The question here is at which biaxial strain in the (110) plane the minimum direct gap of Li2O (antifluorite) reaches 4.919 eV, within 0.030 eV. I answer it with calculations using PBE+D3 in SIESTA. For reference, the settings that can be run are 0, +1.2, +2.4 and +3.6 %. Values in between cannot be computed directly.

At 0 % the result is 5.282 eV.

The starting point was the extreme setting, and the value it produced was too high. Because no setting lies further out, the remaining candidates are all on one side. Running +2.4 % gives 4.931 eV. This lies within the tolerance of the target, so the search ends here.